Finding the share of In replaced by Ga at which InSe (single layer) reaches a target mean nearest-neighbour distance

Calculations with PBEsol in VASP 6.6.1 are used to find the share of In replaced by Ga at which the mean nearest-neighbour distance of InSe (single layer) equals 2.574 Å to within 0.010 Å. Within this work, runs are possible at 0, 16.7, 50, 83.3 and 100 % and at no other settings.

Starting at 100 %, the calculation gives 2.445 Å. Because the opening run already used the outermost setting and came out too low, the search could move in one direction only. The next run used 83.3 %, with the result 2.464 Å. Moving on in the same direction, the next run is at 50 % and gives 2.493 Å. The last step went the right way but not far enough, so the next run is at 0 %, further on. It gives 2.642 Å. A straight line through the last two runs reaches the target at about 23 %. The nearest available setting is 16.7 %, and it gives 2.579 Å. The tolerance is satisfied at this point, which concludes the search.